We search 13 crystals of space group P-3m1 that contain sulfur for one with a density of 5.23 g/cm³ to within 0.20 g/cm³, running PBE calculations in VASP 6.6.1 one candidate at a time. We already have the mean atomic mass for all candidates, as listed below.

| candidate | mean atomic mass (u) |
|---|---|
| Bi2S | 150 |
| Sc5S | 43 |
| Ga2PdS2 | 62 |
| NbWS4 | 67 |
| MgTl2S2 | 99 |
| Rb2BaS2 | 74 |
| MgCd2S3 | 58 |
| Mg3S2 | 27 |
| In2Te2S | 103 |
| Sn3SeS2 | 83 |
| ZnAg2S2 | 69 |
| W2S3 | 93 |
| Li3S2 | 17 |

In earlier results for crystals of space group P-3m1 that contain sulfur, mean atomic mass and density mostly rise together: a higher mean atomic mass tends to mean a higher density.

The search begins with Sc5S, which gives 3.08 g/cm³.

That is too low, so the next candidate should have a higher mean atomic mass: Rb2BaS2, with 74 u. It gives 3.38 g/cm³.

With the result below the target, the next choice is MgTl2S2, which has a higher mean atomic mass of 99 u. Its result is 5.78 g/cm³.

A straight line through the last two results puts the target at a mean atomic mass of about 93 u. Of the crystals left, W2S3 comes nearest, at 93 u, and gives 9.60 g/cm³.

With W2S3, the result went the wrong way, so the mean atomic mass clearly is not the whole story. We keep searching. We need to come down, so we try a lower mean atomic mass: Sn3SeS2 at 83 u, which gives 5.34 g/cm³.

That matches the target of 5.23 g/cm³, so this is the crystal we were looking for, found after five runs.